**Reaching a set volume per atom in AlBPN (P3m1) by varying the strain along [11-20] under uniaxial stress**

Which strain along [11-20] under uniaxial stress puts the volume per atom of AlBPN (P3m1) at 11.51 Å³, within 0.01 Å³? Calculations with PBEsol in Quantum ESPRESSO settle it. Runs are only available at -1, -0.5, 0, +0.5 and +1 %.

Starting at 0 %: 11.43 Å³.

So far the result is too low. Because stretching a crystal usually gives it more volume, the setting moves to +1 %, which gives 11.50 Å³. Close enough to 11.51 Å³, so that ends the search after two runs.